Search across 14 films that contain magnesium. Target band gap: 3.099 eV ± 0.100 eV. Each candidate is run with PBE in VASP 6.6.1.

Mean nearest-neighbour distance of the candidates, from earlier calculations:

```json
[
  {"candidate": "MgSiO3(11-20)", "crystal structure": "R-3", "film": "7.2 Å", "mean nearest-neighbour distance (Å)": 1.777},
  {"candidate": "Mg2SeS(11-20)", "crystal structure": "P3m1", "film": "12.5 Å", "mean nearest-neighbour distance (Å)": 2.459},
  {"candidate": "SrMgCdP2(0001)", "crystal structure": "–", "film": "15 Å, Mg at the surface", "mean nearest-neighbour distance (Å)": 2.726},
  {"candidate": "MgCdO2(110)", "crystal structure": "P4/mmm", "film": "4.6 Å", "mean nearest-neighbour distance (Å)": 2.163},
  {"candidate": "MgSiN2(110)", "crystal structure": "I-42d", "film": "9.8 Å", "mean nearest-neighbour distance (Å)": 1.806},
  {"candidate": "Li3Mg2(110)", "crystal structure": "–", "film": "9 Å, Li at the surface", "mean nearest-neighbour distance (Å)": 2.917},
  {"candidate": "MgZn3Te2S2(11-20)", "crystal structure": "P3m1", "film": "10.4 Å", "mean nearest-neighbour distance (Å)": 2.450},
  {"candidate": "Mg5ZnO6(100)", "crystal structure": "C2/m", "film": "19.2 Å", "mean nearest-neighbour distance (Å)": 2.120},
  {"candidate": "Mg5Au(10-10)", "crystal structure": "R32", "film": "9.3 Å", "mean nearest-neighbour distance (Å)": 2.815},
  {"candidate": "Mg4CdAg5(110)", "crystal structure": "P4/mmm", "film": "4.8 Å", "mean nearest-neighbour distance (Å)": 2.840},
  {"candidate": "MgO(10-10)", "crystal structure": "P6_3/mmc", "film": "15.2 Å", "mean nearest-neighbour distance (Å)": 2.013},
  {"candidate": "MgAgSb(100)", "crystal structure": "P4/nmm", "film": "8.9 Å", "mean nearest-neighbour distance (Å)": 2.837},
  {"candidate": "Mg4CdS5(11-20)", "crystal structure": "R3m", "film": "6.1 Å", "mean nearest-neighbour distance (Å)": 2.412},
  {"candidate": "KMgAs(100)", "crystal structure": "P4/nmm", "film": "4.6 Å", "mean nearest-neighbour distance (Å)": 2.812}
]
```

Earlier results for films that contain magnesium show that a larger mean nearest-neighbour distance mostly comes with a smaller band gap. This guides the choice of candidate.

Li3Mg2(110) is run first and gives 0.000 eV. This lies below the target. A crystal with a smaller mean nearest-neighbour distance is tried next: MgO(10-10), at 2.013 Å. The result is 3.050 eV. This crystal is the one the search was looking for.